We require the biaxial strain in the (11-20) plane that brings the in-plane stress of Ti2Ta3V2C7 (R-3m) to −10.954 GPa (tolerance 1.000 GPa). Runs were made with the unnamed code at the PBEsol level. Only the settings -1.5, -0.75, +0.75 and +1.5 % are available for calculation.

We began at −0.75 %, which gives −5.066 GPa. The result stands too high, and more stretching needs more tensile stress. On that basis −1.5 % is chosen next and gives −10.423 GPa. The value falls within tolerance, which concludes the search after two runs.